Which of the crystals of space group R-3m reaches the wanted formation energy

This section follows a search through 12 crystals of space group R-3m for a formation energy of -2.16 eV/atom, with a tolerance of 0.09 eV/atom, where each candidate was calculated in turn with r2SCAN in VASP. Known from earlier work, the mean nearest-neighbour distance of each candidate appears in the table below.

| candidate | mean nearest-neighbour distance (Å) |
|---|---|
| Al6O | 2.12 |
| In4BSb4As | 2.82 |
| Al2TeS | 2.71 |
| BaZnO2 | 1.99 |
| Ga4Cl7 | 2.41 |
| Zr3Ge3N8 | 1.98 |
| BiSb3 | 2.94 |
| GaBi | 3.23 |
| Mo2N | 2.15 |
| AuBiSe2 | 2.86 |
| Mg2ZnCdO4 | 2.15 |
| AlFe6Si | 2.43 |

The choice of candidates was guided by a trend seen earlier for crystals of space group R-3m: where the mean nearest-neighbour distance is larger, the formation energy is mostly higher as well.

The first calculation, for Mo2N, gives a formation energy of -0.33 eV/atom. The value is too high, which points to a crystal with a smaller mean nearest-neighbour distance, and BaZnO2, whose mean nearest-neighbour distance is 1.99 Å, yields -2.13 eV/atom. The value is close enough to -2.16 eV/atom to identify this crystal as the one sought, after two runs.